I ran rigid-ion Morse in LAMMPS to find the biaxial strain in the (001) plane at which Si3GeO8 (Cmmm) reaches a volume per atom of 8.701 Å³. The tolerance was 0.010 Å³. The runs are limited to 0, +0.8, +1.6 and +2.4 %.

Starting at 0 %, I got 8.613 Å³. The current value is too low. The relevant fact here is that stretching a crystal usually gives it more volume. Following it, the next setting is +0.8 %. That run gives 8.701 Å³. That is close enough to the target of 8.701 Å³, and I stopped there.